## Thickness of a film with (010) faces required for a target band gap in MgSiN2 (Pna2_1)

This search determines the thickness of a film with (010) faces that gives MgSiN2 (Pna2_1) a band gap of 2.997 eV within 0.020 eV. Each run is a PBE calculation in VASP 6.6.1. No runs can be made at settings other than 6.5, 9.7, 13 and 16.2 Å.

The search begins at 6.5 Å, which gives 2.602 eV. Starting from an extreme setting gave a value that is too low. That leaves settings on one side only, and the next run, with 9.7 Å, gives 2.859 eV. Continuing in the same direction, the next run is at 16.2 Å and yields 2.985 eV. The value falls inside the tolerance, which ends the search.

Runs described in this section are collected below in the order they were carried out.

```
thickness (Å),band gap (eV)
6.5,2.602
9.7,2.859
16.2,2.985
```